Our target is a band gap of 0.96 eV for ZnTe (zinc blende), within 0.01 eV. We vary the biaxial strain in the (111) plane and calculate each setting with PBEsol in VASP. We treat the settings as a discrete list: 0, +0.75, +1.5 and +2.25 %. A run at any value outside this list is not possible.

At +1.5 %, our first run yields 1.04 eV. The result is above the target. To find the direction, we run at 0 % as well, and obtain 1.24 eV.

We fit a straight line to the last two runs and read off about +2.10 %. The run at +2.25 %, nearest to that, gives 0.95 eV. This is within the tolerance, so the search stops here.